**Biaxial strain in the (001) plane required for a target minimum direct gap in Si3Ge2Sn (Imm2)**

This memo describes a search for the biaxial strain in the (001) plane at which Si3Ge2Sn (Imm2) has a minimum direct gap of 0.751 eV, within 0.005 eV. Each run is a calculation with HSE06@PBE in GPAW 26.7.0. All calculations used structures that had been relaxed beforehand with PBE. Calculations can be run only at the following settings: -1, -0.5, 0, +0.5 and +1 %.

The search begins at +0.5 %. The result is 0.764 eV. The result is too high. To see which way to move, a second run is made at +1 %, giving 0.740 eV. Since +0.5 % and +1 % are adjacent settings and their results enclose 0.751 eV without meeting the tolerance, no setting satisfies the search. The nearest result, 0.740 eV, belongs to +1 %. Linear interpolation between the two results suggests about +0.77 % for 0.751 eV.